## Finding the biaxial strain in the (0001) plane that gives Si3N4 (P6_3/m) the wanted volume per atom

This entry tracks the search for the biaxial strain in the (0001) plane that brings the volume per atom of Si3N4 (P6_3/m) to 10.96 Å³, within 0.03 Å³, using PBE calculations in VASP. The available runs cover -1, 0, +1 and +2 %, and nothing in between or beyond.

We start at 0 %, which gives 10.62 Å³. The value so far is too low. Since stretching a crystal usually gives it more volume, the next setting to try is +1 %, which gives 10.79 Å³. From the last two runs, a linear estimate gives roughly +2.0 %. The next run is at +2 %, the nearest available, and gives 10.97 Å³. This is close enough to the target of 10.96 Å³, and the search ends after three runs.